Calculations with PBE in VASP were made one candidate at a time to find which of 10 films with (110) faces had an ionisation energy of 5.77 eV, with a tolerance of 0.05 eV.

For each candidate, the band gap was available from previous calculations, as the table shows.

<table>
<tr><th>candidate</th><th>crystal structure</th><th>film</th><th>band gap (eV)</th></tr>
<tr><td>CuInS2(110)</td><td>I-42d</td><td>9.9 Å</td><td>0.61</td></tr>
<tr><td>PbTe(110)</td><td>rock salt</td><td>18.6 Å</td><td>0.81</td></tr>
<tr><td>HgSe(110)</td><td>zinc blende</td><td>6.7 Å</td><td>0.66</td></tr>
<tr><td>RbKIBr(110)</td><td>P4/mmm</td><td>14.1 Å</td><td>3.99</td></tr>
<tr><td>BN(110)</td><td>zinc blende</td><td>12.8 Å</td><td>2.50</td></tr>
<tr><td>BaO(110)</td><td>rock salt</td><td>6.0 Å</td><td>0.82</td></tr>
<tr><td>HfO2(110)</td><td>I4_1/amd</td><td>4.2 Å</td><td>2.75</td></tr>
<tr><td>TlI(110)</td><td>rock salt</td><td>15.1 Å</td><td>2.45</td></tr>
<tr><td>Ga2InP3(110)</td><td>Cmc2_1</td><td>7.8 Å</td><td>1.76</td></tr>
<tr><td>Na2S(110)</td><td>antifluorite</td><td>13.9 Å</td><td>2.22</td></tr>
</table>

Previous results had indicated that, among films with (110) faces, a larger band gap usually meant a higher ionisation energy, and candidates were chosen with this in view. Starting with CuInS2(110), the calculation gave 5.10 eV. As the value was below the target, Ga2InP3(110) was calculated next, having a larger band gap, 1.76 eV. It gave 5.43 eV. A straight line through the last two results put the target at a band gap of about 2.94 eV. Of the candidates left, HfO2(110) came nearest, at 2.75 eV, and it gave 5.35 eV. Contrary to the rule of thumb, HfO2(110) gave a value further from the target. The band gap was thus not the only factor, and the search continued. Since the result was too low, the search moved to RbKIBr(110), a crystal with a larger band gap of 3.99 eV. Its value was 5.77 eV. This crystal was therefore the one sought, and the search ended after four runs.